Runs with vdW-DF-C09 in SIESTA 5.4.2 were used to locate the biaxial strain in the (0001) plane at which the density of BeTe (wurtzite) equals 5.12 g/cm³ to within 0.01 g/cm³. Calculations can only be done at -2.25, -1.5, -0.75 and 0 %.

The first run, at 0 %, gives 5.07 g/cm³. So far the value is too low. The next setting follows from the fact that stretching a crystal usually lowers its density, which points to -0.75 %. Its result is 5.12 g/cm³. This is close enough to 5.12 g/cm³, and the search ends after two runs.